Our target is a density of 5.781 g/cm³ for Li2TaNbO6 (R-3), with a tolerance of 0.006 g/cm³. The setting we vary is the strain along [1-100] under uniaxial stress, and each run uses SevenNet-0 in SevenNet 0.13.0. Runs are limited to -2, -1, 0, +1 and +2 %, and no other setting can be chosen.

At 0 %, the first calculation gives 5.792 g/cm³. The next run uses +1 %. It was chosen because the value so far is too high and because stretching a crystal usually lowers its density. The result is 5.762 g/cm³. The target of 5.781 g/cm³ lies between the results for 0 % and +1 %, which are neighbouring settings, but neither result is within the tolerance. The closer of the two is 0 %, with 5.792 g/cm³. A straight line between the two results reaches the target at about +0.4 %.